There are 8 crystals of space group P2_1 to choose from, and the aim is a degree of spin polarisation near the Fermi level of 32 %, within 1 %. Each candidate's degree of spin polarisation near the Fermi level is computed separately at the r2SCAN level in the unnamed plane-wave code. All structures had been relaxed beforehand at the PBEsol level.

The following table lists the known mean atomic mass of all candidates.

| candidate | mean atomic mass (u) |
|---|---|
| FeMoSi2 | 52.0 |
| CrCoSi2 | 41.8 |
| CoRuSiGe | 65.2 |
| MnReGe2 | 96.6 |
| NbMnSi2 | 51.0 |
| MnGaFeAs | 63.9 |
| NbMnGe2 | 73.3 |
| NbMnSn2 | 96.3 |

Among crystals of space group P2_1, a higher mean atomic mass has generally gone together with a lower degree of spin polarisation near the Fermi level in earlier results. The search makes use of this. The first candidate is NbMnSn2, whose degree of spin polarisation near the Fermi level comes out at 16 %. As the result falls short of the target, the next candidate should have a lower mean atomic mass. NbMnGe2, with 73.3 u, yields 0 %. The result for NbMnGe2 has moved away from the target, contrary to the rule of thumb, so the mean atomic mass is evidently not all that matters. The search continues nonetheless. The next candidate, NbMnSi2, has a lower mean atomic mass, namely 51.0 u, since the last result was too low. Its value is 11 %. To raise the result, a candidate with a lower mean atomic mass is needed, and CrCoSi2 (41.8 u) is calculated next, giving 33 %. As the value lies within the tolerance of the target, this crystal is the one sought, found after four runs.